The aim was to find which of 13 crystals with the Heusler structure has a Fermi velocity of 7.285 ×10⁵ m/s to within 0.300 ×10⁵ m/s. Candidates were calculated one after another with GPAW 26.7.0 at the PBEsol level.

Earlier calculations provide the volume per atom for every candidate. These values are given below.

```
candidate  volume per atom (Å³)
VAlCo2                    11.57
NbMn2Al                   13.08
LuMgZn2                   18.19
Ni2AgSn                   14.09
ScGa2Ru                   15.05
YCdAg2                    20.12
GaCu2Ir                   12.85
Co2WSi                    11.87
Zn2AgAu                   15.22
NbWMo2                    15.85
CrRu2Si                   12.58
LiCrRu2                   11.99
Li2AgBi                   18.15
```

Among crystals with the Heusler structure, a larger volume per atom has been found in earlier results to go mostly with a higher Fermi velocity, and the selection was guided accordingly.

For LuMgZn2, the first candidate, the Fermi velocity was calculated as 8.517 ×10⁵ m/s. The result lay above the target. Accordingly, a candidate with a smaller volume per atom was selected, namely NbWMo2 (15.85 Å³), which gave 6.946 ×10⁵ m/s. A crystal with a larger volume per atom was required, since the result was too low. For Li2AgBi, with 18.15 Å³, the calculation yielded 7.281 ×10⁵ m/s. Agreement within the tolerance was thereby obtained, and the search among the crystals was ended after three runs.